## Finding a desired mean nearest-neighbour distance among crystals that contain bromine

We look among 15 crystals that contain bromine for one with a mean nearest-neighbour distance of 2.43 Å, within 0.04 Å. The mean nearest-neighbour distance is calculated for one candidate at a time, with SevenNet-l3i5+D3(BJ) in SevenNet 0.13.0.

The table lists the mean atomic mass of each candidate, which is already known.

| candidate | mean atomic mass (u) |
|---|---|
| CuAgBr2 (P3m1) | 82.81 |
| CdBr2 (P-4m2) | 90.74 |
| Sn2I3Br (P3m1) | 116.34 |
| GaCuBr4 (C2/m) | 75.48 |
| CuH12C4Br2N20 (P4nc) | 14.45 |
| Pb2I3Br (P3m1) | 145.83 |
| BeIBr (Ima2) | 71.94 |
| PBr3 (P6_3) | 67.67 |
| LuScBr2O2 (P4mm) | 68.62 |
| Bi3SbBr4O4 (I4mm) | 94.36 |
| Cd2Br3Cl (Fmm2) | 83.33 |
| Nb3Br8 (R-3m) | 83.45 |
| CsKSI3Br3 (R3m) | 91.61 |
| Li3AgBr4 (R-3m) | 56.04 |
| Cs3I2Br (C2/m) | 122.07 |

For crystals that contain bromine, mean atomic mass and mean nearest-neighbour distance mostly rise together in earlier results. A higher mean atomic mass therefore suggests a larger mean nearest-neighbour distance.

We start with CsKSI3Br3. It gives 2.90 Å. Since the value is too high, we try PBr3. Its mean atomic mass of 67.67 u is lower. The result is 2.25 Å. A straight line through the last two results puts the target at a mean atomic mass of about 74.30 u. Of the remaining candidates, GaCuBr4 comes nearest, at 75.48 u. It gives 2.57 Å. This is too high, so a crystal with a lower mean atomic mass is next: LuScBr2O2, with 68.62 u. It gives 2.43 Å. This is the crystal sought. In total, four runs were made.